At which pressure does TaIrO4 (P2_1/c) reach a density of 11.832 g/cm³, within 0.040 g/cm³? Runs with MACE-MPA-0 in MACE answer this. Runs are possible only at 0, 5, 10, 15 and 20 GPa.

Run 1: 15 GPa, result 11.998 g/cm³.

Current result: too high. Because pressure raises the density, 5 GPa is the setting to try next. The run gives 11.619 g/cm³.

A straight line through the last two runs reaches the target near 10.6 GPa. Nearest available setting 10 GPa gives 11.815 g/cm³.

Close enough to the target of 11.832 g/cm³. Search finished.